The task is to find the strain along [11-20] under uniaxial stress that brings the transverse strain of GaInSe2 (P3m1) to 0.31 %, within 0.07 %. Calculations with PET-MAD-S 1.6+D3(BJ) in UPET answer it. We restrict the search to -3, -1.5, +1.5 and +3 %, since the setup allows runs at these settings only.

The first result is 0.71 %, at -3 %. The current value is too high, and a crystal that is stretched in one direction usually shrinks across it. The next run therefore uses -1.5 % and returns 0.35 %. The result matches 0.31 % within the tolerance, and the search stops after two runs.